For Ag2Au3Pt4Sn3 (P-3m1), the pressure is sought at which the lattice parameter c equals 11.3066 Å to within 0.0200 Å. The calculations employ PET-OMAD-S and were run in UPET 0.3.1. It should be noted that results can be obtained only at 0, 3, 6 and 9 GPa.

The initial run was made at 0 GPa and produced 11.5758 Å. The value obtained so far is too high. Since pressure usually shortens the lattice parameters, the next run was made at 3 GPa, which gives 11.4274 Å. On a straight-line estimate through the last two results, the target lies at about 5.4 GPa. The next run was therefore made at 6 GPa, the nearest possible setting, and gave 11.3157 Å. This value agrees with the target of 11.3066 Å within the tolerance, and the search ends here.